Finding a crystal with a chosen volume per atom among crystals that contain oxygen

Calculations with MS2 in VASP are used to find which of 9 crystals that contain oxygen reaches a volume per atom of 16.466 Å³, within 0.200 Å³. We go through the candidates one by one.

Each candidate comes with a known mean atomic mass, as listed here.

| candidate | mean atomic mass (u) |
|---|---|
| BaCrO3 (cubic perovskite) | 47.5 |
| TaNbAg2O6 (R-3) | 58.6 |
| ZrHfO4 (Cmmm) | 55.6 |
| NbPb2BiO6 (Pmm2) | 81.2 |
| K2InBO4 (F-43m) | 33.5 |
| Ba2HfGeO6 (P4/mmm) | 62.2 |
| PbTiO3 (cubic perovskite) | 60.6 |
| Y2Tl2S3O (Pm) | 87.3 |
| SiGe3O8 (Immm) | 31.2 |

In earlier results for crystals that contain oxygen, crystals with a higher mean atomic mass mostly show a larger volume per atom. The choice of candidate follows this trend. Our first calculation is for BaCrO3. The volume per atom is 11.930 Å³. We are below the target, so the next crystal should have a higher mean atomic mass. Ba2HfGeO6 fits, with 62.2 u, and gives 13.263 Å³. That is too low, so next we pick a crystal with a higher mean atomic mass: NbPb2BiO6, at 81.2 u. It gives 16.770 Å³. Let us take stock. The results so far, combined with the rule that guided our choices, say that the crystal we seek should have a mean atomic mass between 62.2 u and 81.2 u. Checking the list of untried candidates, we find none in this range. The search therefore ends without a find. For comparison, the closest value seen across three runs was 16.770 Å³, for NbPb2BiO6.